Selecting among crystals of space group I4/mmm that contain nitrogen by lattice parameter a

This section identifies which of 8 crystals of space group I4/mmm that contain nitrogen reaches a lattice parameter a of 3.567 Å to within 0.040 Å. Each candidate is calculated in turn with TPSS in VASP.

The candidates and their known mean atomic mass are as follows.

| candidate | mean atomic mass (u) |
|---|---|
| Sc2GaN3 | 33.61 |
| Ba2BeN2 | 62.34 |
| Ca2ZnN2 | 34.71 |
| Ba2ZnN2 | 73.61 |
| Sr2ZnN2 | 53.73 |
| Al2GaN3 | 27.62 |
| Ba2CaN2 | 68.55 |
| GaIn2N3 | 56.90 |

For crystals of space group I4/mmm that contain nitrogen, earlier results indicate that the lattice parameter a is mostly larger where the mean atomic mass is higher. This trend guides the search.

The calculation begins with Al2GaN3 and yields 2.918 Å. Being below the target, the result calls for a higher mean atomic mass. The next candidate, Sr2ZnN2 at 53.73 u, gives 3.864 Å. Since the result exceeds the target, the next candidate has a lower mean atomic mass. This is Ca2ZnN2 (34.71 u), which gives 3.584 Å. This crystal meets the target, and no further candidates are examined.